Calculations with PBEsol in VASP 6.6.1, done for one candidate at a time, are used to find which of 14 crystals of space group Pmmm that contain germanium has a formation energy of -0.52 eV/atom, within 0.10 eV/atom. For each candidate, earlier calculations provide the volume per atom:

| candidate | volume per atom (Å³) |
|---|---|
| ZrHfSiGe | 17.88 |
| Hf2SiGe | 17.65 |
| Ge4TeSeS2 | 21.48 |
| Ge3SnTe4 | 27.11 |
| ZrGeO4 | 11.26 |
| Ge3SnTe2Se2 | 24.98 |
| Cs2GeSnI4Br2 | 40.05 |
| SiGePb2O8 | 11.55 |
| W2SiGeO8 | 10.10 |
| Ge3SnSe4 | 22.75 |
| SiGeSn2Te8 | 31.84 |
| Zr2HfGeO8 | 11.90 |
| HfSiGeSnO8 | 10.62 |
| SiGe2SnO8 | 9.90 |

Guiding the choice is a trend seen in earlier results for crystals of space group Pmmm that contain germanium: a larger volume per atom mostly goes with a higher formation energy. The search begins with SiGe2SnO8, which gives -1.91 eV/atom. Too low. Moving to a larger volume per atom, the next choice is Ge3SnSe4 (22.75 Å³), which yields -0.27 eV/atom. The last two results, joined by a straight line, point to a volume per atom of about 20.79 Å³. Taking Ge4TeSeS2 (21.48 Å³), the closest remaining, gives -0.16 eV/atom. For Ge4TeSeS2, the value moved the wrong way despite the volume per atom, which shows that the volume per atom does not decide everything. The search continues from here. The next candidate, ZrHfSiGe, has a smaller volume per atom (17.88 Å³), as the last result was too high. It gives -0.59 eV/atom. The target of -0.52 eV/atom is met within the tolerance by this crystal, and no further candidates are needed.